Among 14 single layers, which reaches a minimum direct gap of 5.30 eV to within 0.08 eV? Unnamed-code calculations with r2SCAN+D3(BJ), one candidate at a time, will tell.

Table: mean nearest-neighbour distance of each candidate, from earlier calculations.

```json
[
  {"candidate": "ZnSnSe2", "mean nearest-neighbour distance (Å)": 2.55},
  {"candidate": "InSbSe3", "mean nearest-neighbour distance (Å)": 2.76},
  {"candidate": "SbS2", "mean nearest-neighbour distance (Å)": 2.29},
  {"candidate": "Sn2O3", "mean nearest-neighbour distance (Å)": 2.07},
  {"candidate": "SnF4", "mean nearest-neighbour distance (Å)": 1.94},
  {"candidate": "ZrS3", "mean nearest-neighbour distance (Å)": 2.34},
  {"candidate": "ZrHf2Te2S4", "mean nearest-neighbour distance (Å)": 2.62},
  {"candidate": "YSiTe3", "mean nearest-neighbour distance (Å)": 2.59},
  {"candidate": "Ge3As2P", "mean nearest-neighbour distance (Å)": 2.39},
  {"candidate": "HfSn3S8", "mean nearest-neighbour distance (Å)": 2.56},
  {"candidate": "CdSn5O6", "mean nearest-neighbour distance (Å)": 2.16},
  {"candidate": "GeAsSe", "mean nearest-neighbour distance (Å)": 2.39},
  {"candidate": "Bi4SeS5", "mean nearest-neighbour distance (Å)": 2.60},
  {"candidate": "CaCl2O4", "mean nearest-neighbour distance (Å)": 1.70}
]
```

Earlier results for single layers show that those with a larger mean nearest-neighbour distance mostly have a smaller minimum direct gap. This guides the choice of candidates. Starting with SbS2, the minimum direct gap comes out at 1.85 eV. The value falls short of the target, so the next candidate has a smaller mean nearest-neighbour distance. SnF4, at 1.94 Å, gives 5.29 eV. This crystal is the one sought, and the search ends here.